**Matching a wanted shear modulus across crystals that contain nickel**

Which of 12 crystals that contain nickel has a shear modulus of 19.09 GPa, within 3.00 GPa? We calculate the shear modulus for one candidate at a time, with SevenNet-l3i5 in SevenNet 0.13.0.

We already know the volume per atom of every candidate from earlier calculations. Here they are.

| candidate | structure | volume per atom (Å³) |
|---|---|---|
| Al3NiCu | P3m1 | 14.348 |
| MnAl4NiRu2 | Cmmm | 13.399 |
| Al8NiCuMo2 | P4/mmm | 17.506 |
| VFeNiGe | F-43m | 11.914 |
| SrCoNiAs2 | I-4m2 | 18.240 |
| FeNiIr2 | P-6m2 | 12.568 |
| NiPtGe | P6_3/mmc | 13.613 |
| Ni2CuPdSn4 | P2/m | 18.664 |
| Mn2FeNi | P2/m | 10.722 |
| HfNiSi2 | Pmn2_1 | 14.393 |
| MnFeNi9Pt | Amm2 | 11.349 |
| Ni2SiGe | Pmc2_1 | 12.810 |

Earlier results for crystals that contain nickel show that those with a larger volume per atom mostly have a lower shear modulus. We use this to guide the choice.

The first candidate is Al3NiCu. Its shear modulus comes out as 47.57 GPa. We need a lower value, so we move to a larger volume per atom. Al8NiCuMo2 has 17.506 Å³ and gives 45.06 GPa. The result lies above the target. The next candidate needs a larger volume per atom. We take Ni2CuPdSn4 (18.664 Å³) and get 20.05 GPa. This is within the tolerance of the target, and the search stops after three runs.